The target is a minimum direct gap of 3.235 eV for NaLi3H8N4 (C2), with a tolerance of 0.030 eV. Runs with PBEsol in the unnamed code are made at different values of the pressure until it is met. The accessible settings are limited to 0, 1.5, 3 and 4.5 GPa.

Starting at 0 GPa, the calculation returns 2.721 eV. The opening run, at an outermost setting, returned a value below the target. All remaining candidates lie on one side of it. The search continues with 1.5 GPa, which gives 2.986 eV. The last two runs define a straight line that meets the target at roughly 2.9 GPa. The setting 3 GPa lies closest to this. It gives 3.153 eV. The right direction is now known, but more is needed. The next run at 4.5 GPa gives 3.288 eV. The settings 3 GPa and 4.5 GPa are neighbours, and their results enclose the target of 3.235 eV. Both fall outside the tolerance. Of the two, 4.5 GPa is closer, with 3.288 eV. The target would be reached at about 3.9 GPa on a straight line between them.